Target: a density of 6.873 g/cm³, within 0.200 g/cm³. Candidates: 12 crystals that contain silicon. Each is calculated in turn with PBEsol in VASP 6.6.1. The candidates and their known mean atomic masses are as follows.

```json
[
  {"candidate": "La2CdSiO6", "structure": "R-3", "mean atomic mass (u)": 51.4},
  {"candidate": "SiGeO4", "structure": "P2_12_12", "mean atomic mass (u)": 27.5},
  {"candidate": "Ti3NbSi2C2", "structure": "Pmm2", "mean atomic mass (u)": 39.6},
  {"candidate": "Mg2SiSe4", "structure": "spinel", "mean atomic mass (u)": 56.1},
  {"candidate": "Na2HgSiO4", "structure": "C222_1", "mean atomic mass (u)": 42.3},
  {"candidate": "Zr2TiMoSi8", "structure": "Amm2", "mean atomic mass (u)": 45.9},
  {"candidate": "SiSn3", "structure": "I-42d", "mean atomic mass (u)": 96.1},
  {"candidate": "Hf3NiSi4", "structure": "Pm", "mean atomic mass (u)": 88.3},
  {"candidate": "SiGe2C", "structure": "R3m", "mean atomic mass (u)": 46.3},
  {"candidate": "Si2N2O", "structure": "Imm2", "mean atomic mass (u)": 20.0},
  {"candidate": "TaCo4Ni3Si4", "structure": "Pm", "mean atomic mass (u)": 58.8},
  {"candidate": "HfSi", "structure": "NiAs type", "mean atomic mass (u)": 103.3}
]
```

Earlier results cover crystals that contain silicon. Within this group, the density is mostly higher when the mean atomic mass is higher. This trend guides the next choice.

The first candidate is SiGeO4. Its density comes out as 5.389 g/cm³. The last result is too low. A crystal with a higher mean atomic mass is next. This is SiGe2C, with a mean atomic mass of 46.3 u. It gives 5.025 g/cm³. The result for SiGe2C moved away from the target. This goes against the rule of thumb. The mean atomic mass is not all that counts. Since the value is too low, TaCo4Ni3Si4 follows. Its mean atomic mass of 58.8 u is higher. The calculation gives 8.679 g/cm³. The last two results define a straight line. It reaches the target near a mean atomic mass of 52.6 u. La2CdSiO6 is the nearest candidate left, at 51.4 u. It gives 6.981 g/cm³. The condition is fulfilled by this crystal. No further candidates are examined.